A crystal with the wanted formation energy among crystals of the NiAs type

Using PW91 in SIESTA 5.4.2, we calculate the formation energy of 9 crystals of the NiAs type one by one until one reaches 0.5703 eV/atom within 0.0300 eV/atom. The table lists the volume per atom of each candidate as obtained in earlier calculations.

```
candidate,volume per atom (Å³)
PdSi,16.074
LiAg,16.609
NbP,16.112
ZrTe,24.410
NiAs,14.759
ZrS,17.823
CoAs,14.041
HfSi,20.148
SiC,8.669
```

The choice is guided by earlier results for crystals of the NiAs type: there, a larger volume per atom mostly means a lower formation energy.

The first candidate is ZrS, with a formation energy of -1.7549 eV/atom. The value falls short, so we choose a smaller volume per atom. CoAs, with 14.041 Å³, gives -0.1436 eV/atom. Since the value is too low, we pick SiC, whose volume per atom is smaller at 8.669 Å³. The result is 0.5782 eV/atom. This crystal fits the target within tolerance, so the search stops here.